At which biaxial strain in the (001) plane does the volume per atom of ZrHf2TiN4 (Pmm2) reach 11.055 Å³, give or take 0.030 Å³? Calculations with PBE in VASP can answer that. Only -2, -1, 0, +1 and +2 % are available as settings for the runs.

To begin with, a run at 0 % gives 11.364 Å³. Physics gives a clear hint here, since stretching a crystal usually gives it more volume. As the value so far is too high, the next step is -1 %, which yields 11.216 Å³.

Drawing a straight line through the last two results puts the target near -2.1 %. We take -2 %, the closest setting on offer, and get 11.071 Å³. This meets the target of 11.055 Å³ within the tolerance, so no further runs are needed. In all, the search took three runs.